Which of 10 crystals of space group Pa-3 has a volume per atom of 15.0 Å³, within 0.4 Å³? The volume per atom was calculated for one candidate at a time with SevenNet-0 in SevenNet 0.13.0. The following table gives the previously known mean atomic mass for every candidate.

```
candidate	mean atomic mass (u)
AlSb	74.37
CoSe2	72.29
NiAs2	69.51
SnO2	50.24
TiO2	26.62
PdS2	56.85
CuBr	71.72
RuO2	44.36
MnS2	39.69
MgO2	18.77
```

In earlier results for crystals of space group Pa-3, crystals with a higher mean atomic mass have mostly shown a larger volume per atom. This observation is used to choose among the candidates.

A first calculation on TiO2 yields 9.7 Å³. The next candidate is RuO2, selected for its higher mean atomic mass of 44.36 u, since the previous value was too low. Its result is 9.8 Å³. To raise the result, a candidate with a higher mean atomic mass is needed. PdS2, at 56.85 u, gives 17.3 Å³. Linear estimate from the last two results: a mean atomic mass of about 53.02 u. The closest remaining candidate is SnO2, at 50.24 u. It gives 11.6 Å³. The search ends here without a match. Going by the results so far and the rule that guided the search, the wanted crystal should have a mean atomic mass between 50.24 u and 56.85 u, but none of the untried candidates falls in that range. The closest result was that of PdS2, at 17.3 Å³.